Using SevenNet-0 in SevenNet 0.13.0, candidates from 9 crystals that contain sulfur are calculated in turn to find a mean nearest-neighbour distance of 1.725 Å, within 0.020 Å.

Candidates with their known mean atomic mass:

| candidate | structure | mean atomic mass (u) |
|---|---|---|
| LiHS | Pmc2_1 | 13 |
| VSn3TeS7 | R3m | 63 |
| Zr2Sn2Te3SeS4 | Pm | 84 |
| MgCu2SeS2 | P3m1 | 49 |
| Co2CuS4 | spinel | 44 |
| MgCd5Se3S3 | P3m1 | 77 |
| SbS2F | P4_2/mmc | 51 |
| Sr2TiNbS6 | P4/mmm | 51 |
| CdHgTeS | R3m | 118 |

The choice follows earlier results for crystals that contain sulfur: those with a higher mean atomic mass mostly have a larger mean nearest-neighbour distance as well.

A first calculation for SbS2F gives 2.422 Å.

The value lies above the target. A lower mean atomic mass is called for, and LiHS, at 13 u, gives 1.729 Å.

Found after two runs: this crystal is within the tolerance of the target value.